To locate the pressure at which Sr2MoO4 (I4/mmm) attains a lattice parameter a of 3.943 Å within 0.003 Å, we performed PBE calculations in CP2K 2026.2 at several settings. Within the present set of calculations, the setting can take only the values 0, 2, 4 and 8 GPa, and values in between are not accessible.

The first run, at 8 GPa, gives 3.881 Å. As the current result is too low and pressure usually shortens the lattice parameters, the search continues on the side this indicates, with 2 GPa. That run gives 3.926 Å.

From a straight line through the last two points, the target should lie at about −0.3 GPa. The closest setting that can be used is 0 GPa, which yields 3.942 Å. With this value inside the tolerance, the search is complete after three runs.